We look for the pressure that brings the maximum zone-centre phonon frequency without LO shift of GaInSe2 (R3m) to 266 cm⁻¹, with a tolerance of 2 cm⁻¹. The calculations use SevenNet-0+D3(BJ) as implemented in SevenNet 0.13.0. The calculations are limited to a fixed set of settings, namely 0, 2, 4 and 6 GPa.

We start at 0 GPa, which gives 254 cm⁻¹. Next came 2 GPa, which gave 267 cm⁻¹. It was chosen because the first run, made at the outermost setting, had produced a value that was too low, leaving only the settings on one side.

The result falls within the tolerance, which completes the search in two runs. Interpolated between the runs, the exact target of 266 cm⁻¹ falls at approximately 1.85 GPa.